**A target change in volume per atom among point defects in crystals that contain oxygen**

The workflow calculates the change in volume per atom of 12 point defects in crystals that contain oxygen, one at a time. It stops when a result lies within 0.2 % of -1.7 %. The calculations use MACE-MPA-0 in MACE 0.3.16.

The table below gives the known distance to the site's neighbours of each candidate. The values are taken from earlier calculations.

```
candidate  crystal structure                      defect  mean distance to neighbours (Å)
LaLuO3                  P3m1  Hf-doped, cell of 30 atoms                           2.0367
MgSiO3                   R-3  Li-doped, cell of 40 atoms                           2.1808
CuO                 P4_2/mmc                       25% N                           1.9075
Sr2HfSnO6               C2/m                     4.17% F                           2.2514
LiTaO3                   R3c  Al-doped, cell of 40 atoms                           1.9631
HfTi3O8                 C222  Cl-doped, cell of 36 atoms                           2.4654
LiNbO3                   R3c  Au-doped, cell of 40 atoms                           2.5393
MgZnO2                  P3m1                    5.56% Cl                           2.4485
Sr2Hf3O8                C2/m   S-doped, cell of 26 atoms                           2.5101
Al3GaO6                   Cm  Zn-doped, cell of 30 atoms                           2.1200
Sr4PtO6                 R-3c  Rh-doped, cell of 44 atoms                           2.1003
HfGeO4                  Cmmm  Ga-doped, cell of 24 atoms                           2.0353
```

In earlier results for point defects in crystals that contain oxygen, the distance to the site's neighbours and the change in volume per atom mostly rise together. Candidates with a larger distance to the site's neighbours are therefore expected to have a larger change in volume per atom. This guides the choice.

Candidate one is S-doped Sr2Hf3O8. It yields 2.8 %.

The value is too high. CuO with 25% N is calculated next, because its distance to the site's neighbours of 1.9075 Å is smaller. The result is -1.8 %.

Its result matches the target of -1.7 % within the tolerance. This crystal is the one sought.